Locating a required maximum atomic spin moment among crystals that contain sulfur

Problem: 11 crystals that contain sulfur are candidates for a maximum atomic spin moment of 2.33 μB, within 0.10 μB. We calculate them one by one with PBEsol in GPAW 26.7.0. From earlier calculations, the candidates have the following values of density of states near the Fermi level.

| candidate | DOS within 0.2 eV of the Fermi level (states/eV per atom) |
|---|---|
| Cr2CuS4 (C2/m) | 0.616 |
| MnCrSeS (P3m1) | 0.492 |
| MnCu2PbS4 (I-42m) | 0.339 |
| Ti3VS6 (R-3) | 0.574 |
| HfVS4 (P-4m2) | 0.532 |
| Co3GeSnS2 (R-3m) | 0.598 |
| Mn4Se3S (P-43m) | 0.553 |
| ZnCoSO (P3m1) | 0.652 |
| LiMnAgS2 (I-4m2) | 0.320 |
| VMnS2O2 (Pm) | 0.555 |
| NbCr2AlS6 (R3) | 0.321 |

Guide: in earlier results for crystals that contain sulfur, the maximum atomic spin moment is mostly smaller where the density of states near the Fermi level is higher. First, Mn4Se3S. Its maximum atomic spin moment comes out as 4.14 μB. The result is above the target, so we move to a higher density of states near the Fermi level and take ZnCoSO, at 0.652 states/eV per atom. Result: 2.36 μB. This is the one looked for. It agrees with 2.33 μB within the tolerance.